# Selection of a crystal with a given Young's modulus from crystals that contain copper

A Young's modulus of 29 GPa, to within 5 GPa, is sought among 11 crystals that contain copper. One candidate at a time is calculated with MACE-MPA-0 in MACE. The volume per atom of each candidate is known from earlier calculations and is listed in the following table.

| candidate | volume per atom (Å³) |
|---|---|
| LaMnCu (Imma) | 18.9 |
| In2Ni2CuAg (Amm2) | 18.0 |
| GaCuO2 (R3m) | 12.6 |
| ZnCuSn2O6 (R3) | 11.8 |
| Al3CoCu3 (Imm2) | 12.8 |
| Al5CuRu4 (P-6m2) | 13.9 |
| Fe4CoNi2Cu (P4/mmm) | 11.6 |
| GaInCuO4 (Imma) | 12.0 |
| SmCuBiO4 (I4mm) | 14.0 |
| Al4CuPt3 (R3) | 14.4 |
| FeCuSe2 (P3m1) | 21.4 |

Among crystals that contain copper, those with a larger volume per atom have mostly been found to have a lower Young's modulus. The choice is guided accordingly.

Starting with In2Ni2CuAg, the result is 72 GPa.

Too high a value calls for a larger volume per atom, and FeCuSe2, with 21.4 Å³, is calculated next, yielding 32 GPa.

The crystal looked for is thus identified, its result matching the target of 29 GPa.